### Searching films with (11-20) faces for a target surface energy

We want to find, among 8 films with (11-20) faces, one with a surface energy of 2.53 J/m² give or take 0.07 J/m². Each candidate is calculated in turn using VASP with PBE. The table below lists the mean nearest-neighbour distance of each candidate, taken from earlier calculations.

<table>
<tr><th>candidate</th><th>crystal structure</th><th>film</th><th>mean nearest-neighbour distance (Å)</th></tr>
<tr><td>AlAg(11-20)</td><td>WC type</td><td>10.4 Å</td><td>2.72</td></tr>
<tr><td>Ag3Au(11-20)</td><td>R-3m</td><td>8.8 Å</td><td>2.85</td></tr>
<tr><td>SrAlGe(11-20)</td><td>P-6m2</td><td>6.5 Å</td><td>2.76</td></tr>
<tr><td>AuPd(11-20)</td><td>R-3m</td><td>4.3 Å</td><td>2.77</td></tr>
<tr><td>Mo2N(11-20)</td><td>R-3m</td><td>4.4 Å</td><td>1.99</td></tr>
<tr><td>NiRu(11-20)</td><td>R-3m</td><td>7.9 Å</td><td>2.49</td></tr>
<tr><td>NiAuSn2(11-20)</td><td>P-3m1</td><td>6.3 Å</td><td>2.61</td></tr>
<tr><td>InAg(11-20)</td><td>P3m1</td><td>6.5 Å</td><td>2.88</td></tr>
</table>

Previous results for films with (11-20) faces show surface energy mostly decreasing as mean nearest-neighbour distance increases, so the candidates are chosen with that in mind.

For InAg(11-20), the first candidate, we get 0.40 J/m². We need to go up, so we try NiRu(11-20), whose mean nearest-neighbour distance of 2.49 Å is smaller. The calculation gives 2.51 J/m². This is the crystal we were looking for, and the search ends here.